At which biaxial strain in the (10-10) plane does GaAs (wurtzite) have a strain normal to the plane of 1.2 %, within 0.1 %? Calculations with PBEsol+D3 in SIESTA 5.4.2 provide the answer. The calculations can only be run at the following settings: -2, -1, +1 and +2 %.

The search begins at +2 %, where the value is -1.1 %. Our current result is too low. We know from physics that a crystal that is stretched in a plane usually gets thinner across it. This points to -1 % as the next setting, and the calculation gives 0.6 %. From a straight line through the two latest points, the target should lie near -2.1 %. The closest setting available, -2 %, yields 1.2 %. This is within the tolerance of the target, so the search ends here.